**Pressure as a control on the lattice parameter a of BaTiO3 (R3m)**

At which pressure does the lattice parameter a of BaTiO3 (R3m) reach 5.645 Å, within 0.008 Å? I answer this question with calculations using PBEsol in GPAW. Calculations are available only at the following settings: 0, 4, 8 and 16 GPa.

At 8 GPa, the starting point, the result is 5.557 Å.

It is known that pressure usually shortens the lattice parameters. With the current value too low, this points me towards 4 GPa, where the result is 5.599 Å.

A linear estimate from the last two results places the target near -0.4 GPa. I therefore ran at 0 GPa, the closest setting available, which gives 5.650 Å.

This meets the target of 5.645 Å within the tolerance, which concludes the search.